Which of 14 crystals with the zinc-blende structure has a mean nearest-neighbour distance of 2.283 Å, within 0.030 Å? To answer this, the mean nearest-neighbour distance is calculated candidate by candidate at the PET-OMat-S level using UPET 0.3.1.

The mean atomic mass, already known for every candidate, is listed below.

```
candidate,mean atomic mass (u)
GdS,95
YS,60
BSb,66
SiPb,118
AgBr,94
FeN,35
BeS,21
SiSn,73
PdGe,90
SiGe,50
InSb,118
NaI,75
GePb,140
TaAs,128
```

The choice of candidates is guided by the observation, from earlier results for crystals with the zinc-blende structure, that a higher mean atomic mass tends to coincide with a larger mean nearest-neighbour distance.

We begin with SiPb, for which the mean nearest-neighbour distance is 2.728 Å.

Since the result lies above the target, the next candidate should have a lower mean atomic mass. The choice is SiSn (73 u), giving 2.629 Å.

As this exceeds the target, a crystal with a lower mean atomic mass is chosen next: BeS, with 21 u, which gives 2.112 Å.

A linear estimate from the last two results suggests that the target corresponds to a mean atomic mass near 38 u. The nearest remaining candidate is FeN, with 35 u, which yields 1.830 Å.

With FeN, the result diverges from the target despite the rule of thumb, suggesting that factors other than the mean atomic mass also play a role. The search goes on. Since the result lies below the target, the next candidate should have a higher mean atomic mass. The choice is BSb (66 u), giving 2.284 Å.

As this matches the target within the tolerance, the crystal sought has been found and the search terminates.